Search among crystals that contain niobium for a given Debye temperature

Target: a Debye temperature of 437.8 K, within 9.0 K, among 11 crystals that contain niobium. Each candidate is calculated separately with MACE-MPA-0 in MACE. The following table gives the mean atomic mass, known beforehand, for every candidate.

```
candidate          mean atomic mass (u)
Ta2Nb4C3 (C2/m)                    85.5
Lu2TaNbO8 (Immm)                   62.6
NbRuO4 (Cmmm)                      43.0
Ti3Nb2N5 (I4/mmm)                  39.9
TaNb2AlCo8 (Cm)                    72.1
NbAs (I4_1md)                      83.9
Ta2Nb3C5 (C2/m)                    70.1
ZrNb2CN2 (P-3m1)                   52.8
NbSiC2 (P3m1)                      36.3
TaNb4N5 (P-6m2)                    62.3
HfNbGe2O8 (I-4m2)                  45.4
```

Among crystals that contain niobium, a higher mean atomic mass mostly goes with a lower Debye temperature, according to earlier results. The choice of the next candidate follows this trend.

First, Ta2Nb3C5 is calculated, giving 642.9 K. The value is above the target. The next candidate, Ta2Nb4C3, has a higher mean atomic mass (85.5 u) and gives 432.0 K. With a deviation from 437.8 K inside the tolerance, this crystal is the one sought.